### Finding the biaxial strain in the (0001) plane that gives VReTe2S2 (P-6m2) the wanted density of states near the Fermi level

Using PBE+D3(BJ) in VASP, we search for the biaxial strain in the (0001) plane that gives VReTe2S2 (P-6m2) a density of states near the Fermi level of 0.658 states/eV per atom, within 0.006 states/eV per atom. Only the settings 0, +1, +2 and +3 % were available for the calculations.

We start at 0 %, which gives 0.544 states/eV per atom. Because the starting setting was already at the edge of the range, a result that is too low leaves the search with only one direction to move in. Trying +2 % next gives 0.620 states/eV per atom. Going by a straight line through the last two runs, the target lies at about +3.0 %. So the next run is at +3 %, the nearest possible setting, which gives 0.660 states/eV per atom. The result is within the tolerance, so the search is complete after three runs in total.